# Minimum direct gap of LaYAl2O6 (R32) as a function of shear strain between [1-100] and [0001]

The runs below seek the shear strain between [1-100] and [0001] at which LaYAl2O6 (R32) has a minimum direct gap of 3.96 eV, within 0.03 eV. All of them were carried out with PBE in Quantum ESPRESSO 7.5. Runs can be carried out at 0, +1.8, +3.6 and +5.4 % and at no other settings.

Starting at 0 %, the value obtained is 4.63 eV. The search began at one end of the settings, where the result turned out too high. Only one direction was left open after that, and the following run, at +3.6 %, gave 4.04 eV. The last step went in the right direction but not far enough, so the next run is made further on, at +5.4 %, and gives 3.91 eV. No setting met the tolerance. +3.6 % and +5.4 % are neighbouring settings whose results lie on either side of the target of 3.96 eV, but neither comes close enough. The closer of the two is +5.4 %, with 3.91 eV, and a straight line between the two results reaches the target at about +4.7 %.

Each run mentioned in this section appears in the table below, arranged in the order of execution.

| strain (%) | minimum direct gap (eV) |
|---|---|
| 0 | 4.63 |
| 3.6 | 4.04 |
| 5.4 | 3.91 |